The formation energy of crystals of space group P2_1/c and the search for a match

Which of 12 crystals of space group P2_1/c has a formation energy of -2.647 eV/atom, within 0.100 eV/atom? We calculate the formation energy for one candidate at a time, with r2SCAN in VASP 6.6.1. The mean nearest-neighbour distance of every candidate is already known from earlier calculations. Here they are.

\begin{tabular}{lr}
\hline
candidate & mean nearest-neighbour distance (Å) \\
\hline
RbBS3 & 2.213 \\
TiSiO4 & 1.798 \\
Ca2MgWO6 & 2.022 \\
BaZrAl2O6 & 1.869 \\
SiS2O6 & 1.569 \\
ZnNiS4 & 2.172 \\
Ag2Te & 2.865 \\
SrBiO3 & 2.226 \\
NaBO2 & 1.582 \\
PdBi & 2.865 \\
VO2 & 1.913 \\
ZnP2 & 2.238 \\
\hline
\end{tabular}

Among crystals of space group P2_1/c, a larger mean nearest-neighbour distance mostly goes with a higher formation energy, according to earlier results. The search uses this to pick the next candidate.

First up is Ag2Te, with a formation energy of -0.095 eV/atom.

Too high. VO2 has a smaller mean nearest-neighbour distance, namely 1.913 Å, so it comes next. It gives -2.594 eV/atom.

The result is within the tolerance of the target value. This crystal is the answer.